Using TM in VASP, we calculate the density of 8 crystals of two elements one by one until we find a density of 9.39 g/cm³ within 0.30 g/cm³.

The mean atomic mass is already known for every candidate and is listed below.

| candidate | mean atomic mass (u) |
|---|---|
| Ge3C (P3m1) | 57 |
| MgS (wurtzite) | 28 |
| Ca3Sb2 (P-3m1) | 73 |
| ZrO2 (P4_2/nmc) | 41 |
| ZnPd3 (Cmmm) | 96 |
| ScSb (P6_3/mmc) | 83 |
| BiO2 (C2/c) | 80 |
| HfN (rock salt) | 96 |

For crystals of two elements, earlier results suggest a simple rule: a higher mean atomic mass usually means a higher density. We let this rule steer the search.

The first calculation, for Ge3C, gives 5.67 g/cm³. As the value falls short of the target, the next candidate is chosen with a higher mean atomic mass. This is BiO2 (80 u), which yields 9.44 g/cm³. This is the crystal that meets the target of 9.39 g/cm³, so the search is complete.